The density of Mg2PbI6 (R3m) is to be brought to 5.241 g/cm³, with a tolerance of 0.004 g/cm³, by varying the strain along [0001] under uniaxial stress. All values are obtained from PBE+D3(BJ) calculations in VASP. The settings at which a calculation may be performed are restricted to -2.4, -1.6, -0.8 and 0 %.

First, the calculation is carried out at 0 %. The result is 5.212 g/cm³. The next setting is fixed by the observation that stretching a crystal usually lowers its density. As the present value is too low, the run is made at −0.8 %. It gives 5.242 g/cm³. This value is accepted, as it lies within the tolerance of the target. Interpolation between the calculated points places exactly 5.241 g/cm³ at roughly −0.773 %.